Selecting among crystals of three elements by effective hole mass

The question is which of 14 crystals of three elements has an effective hole mass of 2.042 mₑ, within 0.100 mₑ. The effective hole mass is calculated with r2SCAN in the unnamed plane-wave code, for one candidate at a time. Before these calculations, the structures were relaxed with PBEsol. Below, the band gap of each candidate is given. All values stem from earlier calculations.

| candidate | structure | band gap (eV) |
|---|---|---|
| ScTaO4 | Cmmm | 3.085 |
| Lu4Y2O9 | R3 | 4.784 |
| ScInN2 | R-3m | 2.314 |
| MoPbO5 | Amm2 | 0.358 |
| Zn5Te3S2 | R3m | 0.812 |
| Ge2CO6 | C2 | 4.396 |
| Zr4SeO7 | Pmm2 | 1.518 |
| Ca2ClF3 | R3m | 6.713 |
| Sc3Al2N5 | C2/m | 0.988 |
| TaNb3O10 | P1 | 3.140 |
| Ba3B2As4 | P2_12_12_1 | 1.625 |
| Sc3InN4 | C2/m | 1.367 |
| LuGaO3 | C2/m | 3.440 |
| NbFeO4 | Cmmm | 1.352 |

Among crystals of three elements, the band gap and the effective hole mass mostly rise together. So a larger band gap points to a larger effective hole mass. This guides the next choice.

1. The first candidate is Zr4SeO7. Its effective hole mass comes out as 0.915 mₑ.
2. The value is too low. So the search moves to a larger band gap. The next candidate is TaNb3O10 (3.140 eV), which gives 4.075 mₑ.
3. A straight line through the last two results puts the target at a band gap of about 2.096 eV. Of the candidates left, ScInN2 comes nearest, at 2.314 eV. It gives 0.425 mₑ.
4. By a linear estimate, the target needs a band gap of about 2.680 eV. Among the remaining crystals, ScTaO4 is closest (3.085 eV). It gives 2.077 mₑ.

That matches the target. No further crystal needs to be checked.